Which of the 14 crystals of three elements has a maximum zone-centre phonon frequency without LO shift of 155 cm⁻¹? A result within 20 cm⁻¹ is accepted, and the maximum zone-centre phonon frequency without LO shift is obtained for each candidate separately from PET-OMAD-S calculations in UPET. The search is guided by the mean atomic mass, which is known for each candidate and given in the table below.

| candidate | structure | mean atomic mass (u) |
|---|---|---|
| TaW2N3 | R32 | 98.44 |
| InTlN2 | Cm | 86.80 |
| Zn2TeS | R3m | 72.60 |
| TiNbC2 | P4/mmm | 41.20 |
| SrSiAs | R3 | 63.54 |
| BaSrCd10 | P6/mmm | 112.42 |
| Li3BiSe4 | Cmmm | 68.21 |
| LiHfPd2 | Heusler | 99.57 |
| GaInP2 | P-4m2 | 61.62 |
| Si5SnN8 | I-4 | 26.51 |
| HfTa3Si4 | Pmmm | 104.21 |
| Ga2BP3 | I-4m2 | 40.53 |
| SrCd2As2 | P-3m1 | 92.46 |
| SrCaHg2 | Heusler | 132.22 |

The selection is guided by earlier results for crystals of three elements, in which a higher mean atomic mass mostly accompanies a lower maximum zone-centre phonon frequency without LO shift.

1. A first calculation is made for BaSrCd10, giving 176 cm⁻¹.
2. As the result is too high, SrCaHg2 is taken next, its mean atomic mass of 132.22 u being higher. The calculation gives 149 cm⁻¹.

Since the target of 155 cm⁻¹ is met within the tolerance, this crystal is taken as the answer.